# Matching a target lattice parameter a of GaIn5Te2Se4 (single layer) through adjustment of the share of In replaced by Al

At which share of In replaced by Al does the lattice parameter a of GaIn5Te2Se4 (single layer) come to 4.0218 Å, within a tolerance of 0.0100 Å? Calculations with MACE-MPA-0, carried out in MACE, are used to answer this. Runs were possible at 0, 40, 60, 80 and 100 % only, and the discussion below is confined to these settings.

Beginning at 0 %, the first run returns 4.1356 Å. An extreme setting was chosen for the first run, and the result exceeds the target. Consequently the search is confined to one side of the range. The next run, at 60 %, returns 4.0200 Å. The result agrees with the target of 4.0218 Å to within the tolerance, so no further runs are required.